This entry tracks a search for the biaxial strain in the (100) plane that brings the density of PdRuGe2 (Pmn2_1) to 9.699 g/cm³, within 0.010 g/cm³, using r2SCAN calculations in VASP. Calculations are available only at the following settings: -1.5, -0.75, 0, +0.75 and +1.5 %.

The first run, at 0 %, gives 9.577 g/cm³. The value so far is too low. Since stretching a crystal usually lowers its density, the next setting to try is -0.75 %, which gives 9.641 g/cm³. From the last two runs, a linear estimate places the target at about -1.43 %. At -1.5 %, the closest available setting, the result is 9.700 g/cm³. This is within the tolerance of the target, so the search stops here after three runs.